The aim is to determine the strain along [0001] under uniaxial stress for which Mg2SiSnO6 (R3) attains a mean nearest-neighbour distance of 1.9067 Å, within a tolerance of 0.0007 Å. The calculations are carried out in MACE 0.3.16 with MACE-MPA-0. Calculations are available only at the following settings: -3, -1.5, 0, +1.5 and +3 %.

At 0 %, the initial calculation yields 1.9017 Å.

So far the result is too low. It is known that stretching a crystal usually moves its atoms apart. The search therefore moves to +1.5 %, which yields 1.9052 Å.

The direction of the last step was correct, but its size was too small. Continuing in the same direction, the run at +3 % gives 1.9085 Å.

Between the neighbouring settings +1.5 % and +3 % the result passes the target of 1.9067 Å, but neither setting comes within the tolerance. The setting +1.5 % gives the closest value, 1.9052 Å. Interpolating linearly, the target would be reached at roughly +2.2 %.